The question addressed here is which of 9 crystals that contain sulfur reaches an effective electron mass of 0.17 mₑ, allowing a deviation of 0.02 mₑ. Candidates were calculated singly with TASK in VASP. Before these calculations, all structures were relaxed with PBEsol. The following table lists the minimum direct gap of each candidate, taken from earlier calculations.

```
candidate      structure  minimum direct gap (eV)
AgGaS2             I-42d                    2.297
ZnHgSeS             P3m1                    1.332
GaAuS2             I-42d                    0.908
NaGaS2             I-42d                    4.620
CsNbS3              Amm2                    2.164
GaCuS2             I-42d                    1.930
Cd5Te2Se2S           R3m                    1.394
LiAgS       half-Heusler                    1.771
RbNbS3              Amm2                    1.557
```

Within crystals that contain sulfur, the minimum direct gap and the effective electron mass have mostly risen together in earlier results, those with a larger minimum direct gap having a larger effective electron mass. The next candidate is chosen accordingly. The value obtained for ZnHgSeS, the starting candidate, is 0.13 mₑ. The next candidate is RbNbS3, selected for its larger minimum direct gap of 1.557 eV, since the previous value was too low. Its result is 0.37 mₑ. The last two results define a straight line. It reaches the target at a minimum direct gap of about 1.369 eV. Among those left, Cd5Te2Se2S is closest, at 1.394 eV, and gives 0.16 mₑ. This crystal meets the target within the tolerance and is the one sought.